Using Quantum ESPRESSO 7.5 with PBEsol, we change the pressure for ZnS (wurtzite) until its mean nearest-neighbour distance lies within 0.0060 Å of 2.2587 Å. Only 0, 4, 8 and 16 GPa are available as settings for the runs.

Starting point: 0 GPa, giving 2.3170 Å.
The current result is too high. Because pressure usually brings the atoms closer together, the step goes to 8 GPa. It gives 2.2553 Å.
The result is close enough to 2.2587 Å, and the search ends here.
For exactly 2.2587 Å, interpolation between the runs suggests about 7.56 GPa.